This search goes through 10 crystals of space group C2 one at a time, calculating the volume per atom with PBE in CP2K, until one reaches 10.75 Å³ within 0.60 Å³. The mean atomic mass is available for all the candidates, as follows.

\begin{tabular}{lr}
\hline
candidate & mean atomic mass (u) \\
\hline
Si3Ge3N8 & 30 \\
Zr2SiGeO8 & 34 \\
AlGa2In4As7 & 82 \\
ZrWSi2Ge2 & 79 \\
Hf2SiGeO8 & 49 \\
In4SbAsP2 & 90 \\
Si11Ge & 32 \\
TiMoN & 53 \\
YInSi2O7 & 34 \\
Cd6Te3Se2S & 104 \\
\hline
\end{tabular}

The choice is steered by earlier results for crystals of space group C2, in which mean atomic mass and volume per atom mostly rise together, a higher mean atomic mass going with a larger volume per atom. First up is AlGa2In4As7, which gives 27.13 Å³. Above target, hence a candidate with a lower mean atomic mass: Si3Ge3N8, with 30 u, giving 10.73 Å³. This is the crystal we were looking for, so the search stops here.